The question here is at which share of Si replaced by Ge the lattice parameter c of Pt2Si (I4/mmm) reaches 6.093 Å, within 0.020 Å, and calculations with r2SCAN+D3(BJ)-ATM in the unnamed code are used to answer it. It should be kept in mind that the available settings are restricted to 0, 25, 50, 75 and 100 %, and no calculation can be performed between or beyond them.

The first run, at 75 %, gives 6.184 Å. This is too high, and since a single run does not show which way to go, a second run is made at 100 %. It gives 6.280 Å. Taking the last two results as lying on a straight line gives an estimate of about 51 % for the target. The closest setting available is 50 %, where the calculation gives 6.101 Å. With this value inside the tolerance, the search comes to an end.